## Step by step: reaching a chosen band gap in Si2CN4 (Aea2) by changing the biaxial strain in the (001) plane

We want to find the biaxial strain in the (001) plane at which Si2CN4 (Aea2) has a band gap of 6.482 eV, allowing 0.002 eV either way. Each run is a calculation with PBE0@PBE in GPAW. The structures used here were relaxed beforehand with PBE, another method. Runs are available at 0, +1.2, +2.4 and +3.6 % and at no other settings.

A first calculation at +2.4 % yields 6.448 eV. This falls short of the target. To find out which way to move, we make a second run at +3.6 %, which gives 6.260 eV. The last step took us further from the target, so we try +1.2 %, on the other side. It gives 6.477 eV. Since the last step helped but fell short, the next run is at 0 %, further along. It gives 6.483 eV. That result is close enough to 6.482 eV, and we can stop.

Below is the full list of runs from the steps above, kept in the order in which they were made.

| strain (%) | band gap (eV) |
|---|---|
| 2.4 | 6.448 |
| 3.6 | 6.260 |
| 1.2 | 6.477 |
| 0 | 6.483 |